# Screening point defects in crystals that contain aluminium for a target defect formation energy

PBEsol calculations in the unnamed code, one candidate at a time, seek a defect formation energy of 9.52 eV (within 0.20 eV) among 8 point defects in crystals that contain aluminium.

The outward shift of the neighbours of each candidate is known from earlier calculations:

```
candidate,crystal structure,defect,mean outward shift of neighbours (Å)
AlIn6Sb7,R3,"Al-on-In antisite (site 2 of 2), cell of 42 atoms",-0.124
TiNbAl12W2,Pmmm,"Al vacancy (site 1 of 6), cell of 31 atoms",-0.043
TaNb3Al12,P2/m,"Ta-on-Al antisite (site 3 of 6), cell of 32 atoms",-0.001
AlIn2AsP2,Cm,"In-on-Al antisite, cell of 36 atoms",0.139
AlGaInSb3,Cm,"Ga-on-In antisite, cell of 36 atoms",-0.127
Sc2AlGaN4,I-4,"Al vacancy, cell of 31 atoms",0.497
Li3AlGa2O6,Cm,"O vacancy (site 3 of 4), cell of 35 atoms",-0.034
AlInIr6,P4/mmm,"Ir-on-Al antisite, cell of 32 atoms",-0.011
```

The choice is guided by earlier results for point defects in crystals that contain aluminium: where the outward shift of the neighbours is larger, the defect formation energy is mostly higher as well.

First candidate: the Al-on-In antisite in AlIn6Sb7, giving −0.04 eV. Since the value is too low, the search moves to a larger outward shift of the neighbours: the In-on-Al antisite in AlIn2AsP2 (0.139 Å), giving 0.69 eV. Too low. Next is the Al vacancy in Sc2AlGaN4, whose outward shift of the neighbours is larger at 0.497 Å, giving 9.50 eV. The value falls inside the tolerance, so the search stops with this crystal.